**Matching a target minimum direct gap within crystals of space group Amm2**

We are looking for a crystal among 9 crystals of space group Amm2 with a minimum direct gap of 4.198 eV, give or take 0.060 eV. Each candidate is calculated in turn with G0W0@PBE in ABINIT. The structures used here come from an earlier relaxation with PBE.

For each candidate the mean atomic mass is already available:

| candidate | mean atomic mass (u) |
|---|---|
| KNbO3 | 36 |
| PbTiO3 | 61 |
| SrZrO3 | 45 |
| GeSnO3 | 48 |
| SrTiO3 | 37 |
| KLiAu2S2 | 84 |
| BaTiO3 | 47 |
| TiGeO3 | 34 |
| CaTiO3 | 27 |

Earlier results for crystals of space group Amm2 show that those with a higher mean atomic mass mostly have a smaller minimum direct gap. We use that to pick the next candidate.

Our first calculation is for BaTiO3. The result is 4.587 eV.

That is too high. The next candidate, PbTiO3, has a higher mean atomic mass (61 u) and gives 4.177 eV.

The result falls inside the tolerance, so this crystal is the one we were after.